## Matching a required density within crystals that contain nickel

Which of 10 crystals that contain nickel has a density of 6.973 g/cm³, to within 0.100 g/cm³? Each candidate is calculated in turn with MACE-MPA-0 in MACE. For each candidate, the mean atomic mass is known in advance:

| candidate | structure | mean atomic mass (u) |
|---|---|---|
| InNi | P6/mmm | 86.8 |
| MnNi2Pd | I-4m2 | 69.7 |
| NiIrSi4 | R-3m | 60.5 |
| NiCu3Ir2 | P-3m1 | 105.6 |
| ZrHfNiP | P2_1/m | 89.8 |
| Ti4Ni3RuSi4 | Pm | 48.4 |
| Hf2TaNiSi4 | Pm | 88.6 |
| InNiCu2 | F-43m | 75.2 |
| NiMoSi | half-Heusler | 60.9 |
| LiLa2NiSb4 | P-4m2 | 103.8 |

For crystals that contain nickel, previous results suggest that the density is mostly higher when the mean atomic mass is higher, and the candidates are chosen with this in mind. Starting with Ti4Ni3RuSi4, the result is 5.905 g/cm³. This is too low, so a crystal with a higher mean atomic mass is tried next: NiMoSi, whose mean atomic mass is 60.9 u. It gives 6.937 g/cm³. This is the crystal that matches 6.973 g/cm³, so the search finishes here.